Among 12 crystals of space group P-43m, one was sought with an elastic constant C44 of 8 GPa, within 2 GPa. The PET-OMat-S calculations, run in UPET 0.3.1, took one candidate at a time.

The formation energy of the candidates had been calculated before, and the values appear in the table below.

| candidate | formation energy (eV/atom) |
|---|---|
| Na2Cd3Se4 | −0.734 |
| MgCd3Te4 | −0.567 |
| Mg3Pt3As4 | −0.313 |
| Ti3NbC4 | −0.169 |
| Cu3AsSe4 | −0.150 |
| GaIn3As4 | −0.247 |
| Rb4MoS4 | −0.880 |
| SrLiAl3P4 | −0.579 |
| Sr4GeBr4 | −1.517 |
| Ga4SbAs3 | −0.261 |
| ZnCd3Se4 | −0.638 |
| Mo3SiC4 | 0.417 |

For crystals of space group P-43m, earlier results suggested that a higher formation energy usually meant a higher elastic constant C44, so the search followed that lead. The calculation for Sr4GeBr4, the first candidate, gave 3 GPa. Too low, and the search moved to a higher formation energy, choosing Rb4MoS4 (−0.880 eV/atom), which gave 7 GPa. This crystal met the target, and the search ended there.